Among 15 crystals that contain platinum, a crystal with a maximum zone-centre phonon frequency without LO shift of 400.01 cm⁻¹, within 9.00 cm⁻¹, was sought. The maximum zone-centre phonon frequency without LO shift was calculated for one candidate at a time with SevenNet-l3i5 in SevenNet. The mean atomic mass of each candidate, known beforehand, is listed below.

```
candidate          mean atomic mass (u)
Fe8Co7Pt (P4/mmm)                 65.90
In2Pt10TeC (Pmmm)                165.72
Ni2PdPtGe4 (Pm)                   88.68
CoNi2PtSi4 (Pm)                   60.47
FePtAs (P-62m)                   108.62
PtRuO4 (Cmmm)                     60.02
YPt3 (Cu3Au type)                168.54
In2Pt10SeC (Pmmm)                162.24
NiPt4Ge5 (P3m1)                  120.22
AuPt2 (CdI2 type)                195.71
Fe2Ni5Pt (P4/mmm)                 75.03
CoPt3Si4 (Pm)                     94.56
TiAlCuPt (P4mm)                   83.37
ZnPt (P4/mmm)                    130.23
Ni5Pd2Pt (P4/mmm)                 87.67
```

Among crystals that contain platinum, a higher mean atomic mass has mostly gone with a lower maximum zone-centre phonon frequency without LO shift in earlier results, and the selection was made accordingly.

Starting with AuPt2, the maximum zone-centre phonon frequency without LO shift comes out as 124.29 cm⁻¹. This is below the target, so a crystal with a lower mean atomic mass was chosen next: FePtAs, whose mean atomic mass is 108.62 u. It gives 224.99 cm⁻¹. The value lies below the target. PtRuO4, whose mean atomic mass is lower at 60.02 u, was calculated next and gives 728.06 cm⁻¹. A straight line through the last two points reaches the target at a mean atomic mass of about 91.71 u. Among the candidates not yet calculated, CoPt3Si4 (94.56 u) is closest and yields 401.96 cm⁻¹. With this result within the tolerance, the search is complete. It required four runs.